At which thickness of a film with (11-20) faces does the mean nearest-neighbour distance of MgCdSe2 (R3m) reach 2.518 Å, within 0.002 Å? Calculations with r2SCAN in VASP answer this. The available settings are 4.3, 6.5, 8.6 and 10.8 Å. No others can be used.

First, a run at 6.5 Å. It gives 2.544 Å. This value is too high. With only one run, the direction is open. A second run at 4.3 Å gives 2.518 Å. This is within the tolerance, and the search ends.